The task is to find, among 14 crystals of space group I-42m, a crystal with a formation energy of -1.8700 eV/atom. The tolerance is 0.1000 eV/atom. The calculations use MACE-MPA-0 in MACE, one candidate at a time.

The table below gives the volume per atom for each candidate. These values come from earlier calculations.

```
candidate   volume per atom (Å³)
In4SbAs3                  31.261
Sc2ZrPbO6                 12.866
CaHfAl2O6                 10.018
Zn2AlAgTe4                30.723
BaSn2PbO6                 14.293
RbScTa2O6                 12.634
Cu3PTe4                   26.257
RbYSn2O6                  13.515
Cu2HgSiTe4                29.117
ScGaAg2S4                 23.380
Mg4TeSe2S                 27.712
BaHfAl2O6                 11.113
SrHfAl2O6                 10.406
SrCaNb2O6                 13.087
```

For crystals of space group I-42m, earlier results link volume per atom and formation energy. When the volume per atom is larger, the formation energy is mostly higher as well. This guides the search.

We start with Cu2HgSiTe4. The calculation gives -0.1449 eV/atom. This result is too high. A crystal with a smaller volume per atom is tried next. That is BaSn2PbO6, with a volume per atom of 14.293 Å³. It gives -1.9363 eV/atom. This crystal meets the target within the tolerance. No further candidates are needed.